Worked solution: a target density of states near the Fermi level among films that contain antimony

I search 10 films that contain antimony for a density of states near the Fermi level of 0.733 states/eV per atom, allowing 0.040 states/eV per atom. One candidate at a time, I compute the density of states near the Fermi level with r2SCAN in the unnamed plane-wave code. The table below shows the mean nearest-neighbour distance for every candidate, taken from earlier calculations.

| candidate | crystal structure | film | mean nearest-neighbour distance (Å) |
|---|---|---|---|
| InPd2Sb(100) | – | 8 Å, In at the surface | 2.69 |
| Y2AlRe2Sb(010) | Amm2 | 4.2 Å | 2.68 |
| CoSbS(100) | Pmn2_1 | 5.4 Å | 2.23 |
| Ni2SbAs(11-20) | P-6m2 | 5.6 Å | 2.39 |
| Ti5Pb2Sb8(101) | – | 11 Å, Pb at the surface | 2.79 |
| Al2InPd6Sb3(100) | – | 8 Å, Al at the surface | 2.64 |
| PaSb2(100) | P4/nmm | 4.3 Å | 3.04 |
| YScSb(100) | P4/nmm | 4.3 Å | 3.04 |
| Sc2Sb(101) | P4/nmm | 3.7 Å | 2.85 |
| In2SbP(11-20) | – | 8 Å, P at the surface | 2.71 |

In earlier results for films that contain antimony, the density of states near the Fermi level is mostly higher when the mean nearest-neighbour distance is larger. This tells me which candidate to try.

The first candidate is Sc2Sb(101). Its density of states near the Fermi level is 1.738 states/eV per atom.

The result is above the target. Next I try CoSbS(100), whose mean nearest-neighbour distance is smaller (2.23 Å), and obtain 0.625 states/eV per atom.

To bring the value up I need a larger mean nearest-neighbour distance, so I calculate Ni2SbAs(11-20) (2.39 Å) and find 0.645 states/eV per atom.

The value is too low, so the next candidate is Y2AlRe2Sb(010), with a larger mean nearest-neighbour distance of 2.68 Å. It yields 0.748 states/eV per atom.

With this I have found the crystal for the target of 0.733 states/eV per atom after four runs.